We now ask which of 11 crystals of three elements has a volume per atom of 11.565 Å³, within 0.700 Å³, calculating the volume per atom for one candidate at a time with r2SCAN+rVV10 in the unnamed plane-wave code. To steer the search we use the mean atomic mass, which is already known for every candidate, as shown in the table below.

| candidate | structure | mean atomic mass (u) |
|---|---|---|
| ZnCoSe2 | P-4m2 | 70.6 |
| Ga6As5N | P31m | 67.2 |
| HfTiO4 | C2/m | 48.4 |
| NiAuF6 | P3 | 46.2 |
| In2Ge2Te5 | P-3m1 | 112.5 |
| CdPbSe2 | P-6m2 | 119.4 |
| CaTiO3 | R-3 | 27.2 |
| MnRu5Sn6 | C2/m | 106.0 |
| In2IN | P-6m2 | 92.6 |
| Si2SnO6 | C222 | 30.1 |
| SnSiO4 | P2 | 35.1 |

Within crystals of three elements, earlier results show that a larger volume per atom is mostly found together with a higher mean atomic mass, and we let this guide the choice.

The search opens with In2IN, whose calculated volume per atom is 27.969 Å³. This is too high, so a crystal with a lower mean atomic mass is chosen next: CaTiO3, with a mean atomic mass of 27.2 u. It gives 11.994 Å³. Since this is within the tolerance of the target, this crystal is the one we were looking for.